Which of the crystals that contain germanium has the wanted Young's modulus

Among 12 crystals that contain germanium, one with a Young's modulus of 52 GPa is wanted. Results within 9 GPa count as a match. The Young's modulus comes from SevenNet-0 calculations in SevenNet 0.13.0, done for one candidate after another.

We begin with known values. The following table gives the formation energy of each candidate from earlier calculations.

| candidate | structure | formation energy (eV/atom) |
|---|---|---|
| SiGe3N4O2 | P1 | −0.8659 |
| Ge7Pb | P3m1 | 0.0826 |
| GeSe | rock salt | −0.2002 |
| HfGeO4 | Cmmm | −2.5636 |
| SrCaGe2O6 | P4/mmm | −2.2218 |
| Hf3Ge3N8 | Cc | −0.7896 |
| Si5GeSn2 | Cmm2 | 0.0900 |
| TaSi3Ge4 | P-43m | 0.3094 |
| SiGe | zinc blende | −0.0097 |
| Ni2Pd2SiGe3 | Pm | −0.4264 |
| NbW3Si7Ge | Imm2 | −0.3792 |
| Si2Ge3Sn3 | P3m1 | 0.0853 |

The choice of candidate follows earlier results. For crystals that contain germanium, the Young's modulus mostly falls as the formation energy rises.

First, SrCaGe2O6 is calculated. The result is 267 GPa. This result is too high. So the next candidate should have a higher formation energy. I chose Si5GeSn2, with a formation energy of 0.0900 eV/atom. It gives 70 GPa. The last two results define a straight line. On this line, the target lies at a formation energy of about 0.3012 eV/atom. The next candidate is TaSi3Ge4, with 0.3094 eV/atom. It gives 38 GPa. After three runs, no matching crystal was found. The search rule and the earlier results set the expected formation energy between 0.0900 eV/atom and 0.3094 eV/atom. However, no untried candidate has a formation energy in this interval. The nearest result belongs to TaSi3Ge4, with a value of 38 GPa.